### Identifying a crystal with a chosen ionisation energy among films with (010) faces

Among 10 films with (010) faces, the aim is an ionisation energy of 4.60 eV (tolerance 0.09 eV). Candidates are calculated one by one using PBEsol in VASP. Previous calculations provide the following values of band gap for the candidates:

```
candidate        crystal structure   film  band gap (eV)
Mg2Zn2Te3S(010)                 Cm  8.5 Å           2.23
Ba2TaBiO6(010)                C2/m  6.0 Å           2.93
Ga5SbAs2P2(010)                 Cm  4.0 Å           1.52
ZnAsS(010)                    Pnma  7.4 Å           0.30
SiGeO4(010)                 Pmn2_1  8.7 Å           3.20
Mg2Zn3Te5(010)                 R3m  6.6 Å           1.94
GaIn2AsP2(010)                Imm2  6.1 Å           0.39
Na2CdCl4(010)                 Pbam  5.9 Å           3.98
Al2B2SbAs3(010)                 Cm  7.4 Å           0.38
Y2Hf2O7(010)                  C2/m  4.7 Å           3.19
```

Earlier results for films with (010) faces show that a larger band gap mostly goes with a higher ionisation energy, which guides the choice of candidates.

For Mg2Zn2Te3S(010), the first candidate, the ionisation energy comes out as 5.65 eV. Since the value lies above the target, we choose Ga5SbAs2P2(010), a crystal with a smaller band gap (1.52 eV). It returns 5.25 eV. Drawing a straight line through the last two results suggests a band gap near 0.37 eV. The nearest remaining candidate is Al2B2SbAs3(010) (0.38 eV), giving 4.87 eV. The value is too high. Next comes ZnAsS(010), with a smaller band gap of 0.30 eV, giving 4.64 eV. With the target of 4.60 eV met, this crystal is the one sought, found after four runs.